# Matching a desired volume per atom across crystals of space group Cm

The aim is to identify one of 12 crystals of space group Cm with a volume per atom of 23.274 Å³, accurate to 0.300 Å³, and Stillinger-Weber calculations in LAMMPS are carried out candidate by candidate. The following table records the mean atomic mass, already known for every candidate.

```
candidate,mean atomic mass (u)
ZnCdHgS3,79
Zn4Se3S,66
ZnCdHg2Te4,136
Zn3CdHg2Te6,123
Cd7Te5SeS,110
Hg4Se3S,134
ZnCd5Se5S,88
Cd4Se3S,90
ZnCdTeSe,96
Cd2HgSeS2,95
Hg4SeS3,122
Hg6Te3SeS2,144
```

Earlier results for crystals of space group Cm show that those with a higher mean atomic mass mostly have a larger volume per atom, and this trend guided the choice of candidates.

The search starts with Hg4Se3S, for which the calculation gives 27.345 Å³. As the result exceeds the target, the search turns to a crystal with a lower mean atomic mass, namely ZnCdTeSe (96 u), and obtains 28.020 Å³. The value for ZnCdTeSe departs from the target rather than approaching it, a reminder that the mean atomic mass is not the only factor involved. Because the last value is too high, Zn4Se3S is chosen next for its lower mean atomic mass of 66 u, yielding 22.083 Å³. A straight line through the last two points indicates a mean atomic mass of about 72 u, and ZnCdHgS3, whose mean atomic mass of 79 u is the nearest among the rest, returns 23.106 Å³. As this result meets the target within the tolerance, this crystal is the one being looked for, and the search was complete after four runs.